The task is to find which of 11 crystals that contain bismuth has a Young's modulus of 90.7 GPa, within 6.0 GPa. For this, the Young's modulus of one candidate after another is calculated with PET-MAD-S 1.6, using UPET 0.3.1. Earlier calculations have provided the mean nearest-neighbour distance of all candidates. They are collected in the following table.

```
candidate            mean nearest-neighbour distance (Å)
Cs2AgBiSb2 (P-4m2)                                3.3193
CuPd2Bi (P-6m2)                                   2.6608
NaScBi2Sb2 (Amm2)                                 3.1183
BiO2 (fluorite)                                   2.3648
Cs2LiBi (Cmcm)                                    3.3554
Nb6BiSb (Pm-3)                                    2.7082
BaBi2 (P6/mmm)                                    3.3946
BaCaGa2Bi2 (P2/m)                                 2.8706
Zr4GeBi7 (Pm)                                     3.0230
Cs2CuBiCl6 (P4/mmm)                               2.7814
Al2GaBi3 (P3m1)                                   2.7557
```

Earlier results for crystals that contain bismuth show that those with a larger mean nearest-neighbour distance mostly have a lower Young's modulus. This is used to guide the choice of the next candidate. First, Nb6BiSb is calculated, and a value of 206.7 GPa is found. This result is too high, so a crystal with a larger mean nearest-neighbour distance is chosen next: BaBi2, whose mean nearest-neighbour distance is 3.3946 Å. It gives 25.3 GPa. A straight line through the last two results puts the target at a mean nearest-neighbour distance of about 3.1471 Å. Of the remaining candidates, NaScBi2Sb2 comes nearest, with 3.1183 Å, and gives 26.8 GPa. This result is too low, so a crystal with a smaller mean nearest-neighbour distance is chosen next: Cs2CuBiCl6, whose mean nearest-neighbour distance is 2.7814 Å. It gives 33.3 GPa. The value is too low. The next candidate is therefore Al2GaBi3, whose mean nearest-neighbour distance of 2.7557 Å is smaller, and 61.0 GPa is found for it. The search ends without a match. From the results obtained so far and the rule used to guide the search, the wanted crystal is expected to have a mean nearest-neighbour distance between 2.7082 Å and 2.7557 Å, but none of the untried candidates falls in that range. The closest result, 61.0 GPa, was obtained for Al2GaBi3.